Calculations with MACE-MPA-0 in MACE are used to find out at which biaxial strain in the (001) plane the volume per atom of CuSbSe2 (Pnma) equals 24.2 Å³, to within 0.1 Å³. Runs are available only at the following settings: -1.5, 0, +1.5 and +3 %.

The search starts at 0 %, where the result is 24.5 Å³. Because stretching a crystal usually gives it more volume, and the value so far is too high, the workflow moves to -1.5 %. This run gives 24.2 Å³. This result is within the tolerance, so the search ends here.